Choosing the strain along [010] under uniaxial stress at which GeSn3O8 (Immm) attains a required transverse strain

For GeSn3O8 (Immm), which strain along [010] under uniaxial stress gives a transverse strain of 0.22 %, within 0.02 %? We answer this with calculations in Quantum ESPRESSO 7.5, using PBE. Calculations can be run only at the following settings: -1.5, -0.75, +0.75 and +1.5 %.

The search starts at -0.75 %. The result there is 0.11 %.

The value so far is too low. Since a crystal that is stretched in one direction usually shrinks across it, the next setting to try is -1.5 %, which gives 0.22 %. The result falls within the tolerance, so no further runs are needed. In all, two runs were made.